Using PBEsol in Quantum ESPRESSO, we calculate the maximum zone-centre phonon frequency without LO shift of 10 crystals of space group P3m1 one by one until one reaches 251.83 cm⁻¹ within 10.00 cm⁻¹.

Previous calculations supply the volume per atom for each candidate, listed here.

```
candidate	volume per atom (Å³)
Ge3C	16.98
Ca2AsCl	29.03
B4PN3	7.14
MgZnCd2S4	22.78
AlBAs2	18.10
Be2HgS3	17.38
MgCd2Te3	34.02
Mg2SeS	24.26
LaYS3	24.01
Zn2Cd2SeS3	22.73
```

Earlier results for crystals of space group P3m1 show that those with a larger volume per atom mostly have a lower maximum zone-centre phonon frequency without LO shift. This guides the choice of candidates.

1. The first candidate is Mg2SeS, and its maximum zone-centre phonon frequency without LO shift comes out as 330.28 cm⁻¹.
2. Too high. The next candidate, Ca2AsCl, has a larger volume per atom (29.03 Å³) and yields 250.44 cm⁻¹.

With this result the search finds its crystal and stops after two runs.